## Finding the share of Sn replaced by Ge that gives Sn2SeS3 (C2) a set band gap

We want the share of Sn replaced by Ge at which the band gap of Sn2SeS3 (C2) reaches 1.980 eV, within 0.020 eV. PBEsol calculations in VASP answer this. We can run the calculation only at 0, 25, 50, 75 and 100 %.

At 0 % the calculation gives 1.504 eV. With the first run placed at the extreme end of the range and its result too low, the search could only move in one direction. 25 % was therefore tried next, giving 1.622 eV.

The direction is right, the step too short. At 75 % the result is 1.817 eV. One step more in the same direction: 100 %. The result is 1.973 eV. The result is within the tolerance, so no further run is needed.